The question for this entry: which of 8 crystals that contain sulfur has a band gap of 2.3 eV, within 0.1 eV? We calculate the band gap with r2SCAN0 in VASP, one candidate at a time. We did not relax the structures again here. They come from an earlier relaxation with rev-vdW-DF2.

We have the mean atomic mass for all candidates in hand. Here it is.

```json
[
  {"candidate": "WMoTe3S", "structure": "Imm2", "mean atomic mass (u)": 116},
  {"candidate": "Sn2SeS", "structure": "Pmn2_1", "mean atomic mass (u)": 87},
  {"candidate": "Pb2SeS", "structure": "Pmn2_1", "mean atomic mass (u)": 131},
  {"candidate": "Ge2SeS", "structure": "Pmn2_1", "mean atomic mass (u)": 64},
  {"candidate": "MnPS3", "structure": "C2/m", "mean atomic mass (u)": 36},
  {"candidate": "Mn2P2Se3S3", "structure": "R3", "mean atomic mass (u)": 50},
  {"candidate": "MnBi2S4", "structure": "R-3m", "mean atomic mass (u)": 86},
  {"candidate": "AsS", "structure": "C2/c", "mean atomic mass (u)": 53}
]
```

To pick candidates we lean on earlier results for crystals that contain sulfur: those with a higher mean atomic mass mostly have a smaller band gap. Our first calculation is for Mn2P2Se3S3: 3.3 eV. That is too high, so next we take a crystal with a higher mean atomic mass: Sn2SeS, whose mean atomic mass is 87 u. It gives 1.9 eV. From the two latest results, a straight line gives a mean atomic mass of roughly 76 u. Among those left, MnBi2S4 is nearest with 86 u, and its result is 2.3 eV. The result lies within the tolerance, so this crystal is the one we wanted.